To find which of 12 crystals that contain molybdenum has a volume per atom of 21.67 Å³ within 0.50 Å³, I calculated the volume per atom for one candidate at a time with rVV10 in the unnamed code.

Here are the candidates with their mean atomic mass, which is known beforehand.

| candidate | mean atomic mass (u) |
|---|---|
| ReMo3S8 (Imm2) | 61 |
| MoTe2 (CdI2 type) | 117 |
| CoMoTeO6 (P2_12_12) | 42 |
| Ti3MoSe8 (P-6m2) | 73 |
| NbMoSe4 (Cm) | 84 |
| MoSeS (P-3m1) | 69 |
| MoBrN (P-6m2) | 63 |
| MoSnS4 (P-6m2) | 57 |
| WMoSe4 (Pmma) | 99 |
| W2MoO6 (P3m1) | 62 |
| WMoTe4 (C2/m) | 132 |
| Mo4Se7S (Pm) | 81 |

For crystals that contain molybdenum, previous results suggest that the mean atomic mass and the volume per atom tend to rise together. So a candidate with a higher mean atomic mass is likely to have a larger volume per atom as well. Starting with Mo4Se7S, the result is 20.99 Å³. To bring the value up, the next candidate needs a higher mean atomic mass. That is NbMoSe4, with 84 u, which gives 21.87 Å³. So this crystal is the one, found after two runs.